## Dependence of the lattice parameter a of Cd3Cu3P4 (P-43m) on share of Cd replaced by Mg

Calculations with SevenNet-0, performed in SevenNet 0.13.0, are used to determine the share of Cd replaced by Mg at which Cd3Cu3P4 (P-43m) attains a lattice parameter a of 5.6580 Å, within 0.0070 Å. Results may be obtained at 0, 33.3, 66.7 and 100 %, but not at intermediate or other settings.

A first calculation at 33.3 % gives a value of 5.7076 Å. This value is too high, and a single run does not show which way to go. A second run is therefore made at 100 %, giving 5.6070 Å.

The straight line through the two most recent points crosses the target at about 66 %. A run at 66.7 %, the nearest available setting, gives 5.6597 Å. This result lies within the tolerance, and the search ended.